The aim is to find the biaxial strain in the (11-20) plane at which Fe2Ni (CdI2 type) has a net spin moment per atom of 1.889 μB, within 0.006 μB. The net spin moment per atom is calculated with PBEsol in Quantum ESPRESSO. The available settings are restricted to -3, -2, -1 and 0 %.

At −3 %, the first calculation yields 1.787 μB. Because the starting setting lies at the edge of the range and its result is too low, the remaining settings all lie on one side. Of these, −2 % is run next and yields 1.844 μB. By a linear estimate through the last two points, the target lies at about −1.2 %. The next run uses −1 % and yields 1.887 μB. This meets the target of 1.889 μB within the tolerance, and the search is complete after three runs.